**A wanted change in volume per atom among point defects in crystals that contain oxygen: search notes**

I go through 9 point defects in crystals that contain oxygen one by one, calculating the change in volume per atom with CHGNet 0.3.0 in the chgnet package, until one is within 0.1 % of 4.4 %.

For each candidate the distance to the site's neighbours is already known from earlier calculations, as follows.

```
candidate  crystal structure                      defect  mean distance to neighbours (Å)
SrTiO3      cubic perovskite   W-doped, cell of 40 atoms                            2.006
MgZnMo2O8                 P2  Ta-doped, cell of 24 atoms                            1.931
AlGaIn2O6                 R3  Sn-doped, cell of 40 atoms                            2.100
Al3GaO6                   R3  Si-doped, cell of 40 atoms                            1.855
LaYO3                  P-3m1  Ba-doped, cell of 30 atoms                            2.752
Hf2GeO6                 C222                     16.7% N                            2.013
Li2TaNbO6                R-3   W-doped, cell of 40 atoms                            1.958
Li2CuO2                 Immm                       10% F                            2.059
BaTiO3                   R3m   V-doped, cell of 35 atoms                            1.876
```

I go by a trend from earlier results for point defects in crystals that contain oxygen: the ones with a larger distance to the site's neighbours mostly also have a larger change in volume per atom.

1. For Ta-doped MgZnMo2O8, the first candidate, the change in volume per atom is 0.3 %.
2. Since the value is too low, I pick Sn-doped AlGaIn2O6, whose distance to the site's neighbours is larger at 2.100 Å. Result: 1.8 %.
3. The result is too low. Next is Ba-doped LaYO3, with a distance to the site's neighbours of 2.752 Å, which is larger. It gives 4.4 %.

This crystal meets the target of 4.4 %, and the search is over.